Finding the shear strain between [001] and [110] that gives LiAg7 (Fm-3m) its wanted mean nearest-neighbour distance

We ask at which shear strain between [001] and [110] the mean nearest-neighbour distance of LiAg7 (Fm-3m) reaches 2.7833 Å, within 0.0020 Å, and answer this with calculations using LDA in VASP. Only the settings 0, +1.5, +3 and +4.5 % enter the calculations, so the answer must come from among them.

The first run, at 0 %, gives 2.8143 Å. With the first run at the edge of the range and its value too high, every remaining candidate lies on one side. The search turns to +3 % and obtains 2.7845 Å. With this result inside the tolerance, the search concludes.